# Tuning the mean nearest-neighbour distance of MgCdTe2 (P3m1) by thickness of a film with (11-20) faces

The aim was to find the thickness of a film with (11-20) faces at which the mean nearest-neighbour distance of MgCdTe2 (P3m1) reached 2.7327 Å, within 0.0010 Å. This was done with PBEsol calculations in the unnamed code. Runs could be performed only at 4.6, 6.9, 9.1 and 11.4 Å.

A first run was made at 11.4 Å and gave 2.7577 Å. Since the first run was at the limit of the range and gave too high a value, every remaining candidate lay on one side of it. The following run used 6.9 Å and returned 2.7485 Å. The change had been in the right direction but too small, so 4.6 Å was tried next and gave 2.7322 Å. This met the target within the tolerance, which concluded the search.